### Finding the thickness of a film with (110) faces that gives ScBi (rock salt) the wanted density of states near the Fermi level

At which thickness of a film with (110) faces does the density of states near the Fermi level of ScBi (rock salt) reach 0.332 states/eV per atom, within 0.020 states/eV per atom? I ran PBEsol calculations in VASP to find out. The runs are limited to the following settings: 6.3, 8.4, 10.5 and 12.6 Å.

First run at 10.5 Å: 0.397 states/eV per atom. That's too high, and one run doesn't show which way to go, so the next is at 6.3 Å. It gives 0.652 states/eV per atom. The result got worse, so the next run is on the other side, at 12.6 Å, with 0.336 states/eV per atom. That meets the target of 0.332 states/eV per atom within the tolerance. The search is finished.